## Pressure needed to reach a target density in Si2C3 (R3m)

At which pressure does the density of Si2C3 (R3m) reach 3.26 g/cm³, within 0.01 g/cm³? This is answered here by calculations with rev-vdW-DF2 in VASP 6.6.1. The data set covers the settings 0, 1.5, 3 and 6 GPa and no others.

We begin at 0 GPa, where the calculation gives 3.07 g/cm³. Because pressure raises the density, a result that is too low tells us which side to search on. The next run uses 3 GPa and gives 3.19 g/cm³.

The last two results, joined by a straight line, reach the target at about 4.7 GPa. Taking the nearest available setting, 6 GPa, gives 3.26 g/cm³. The value is within the tolerance, which completes the search after three runs.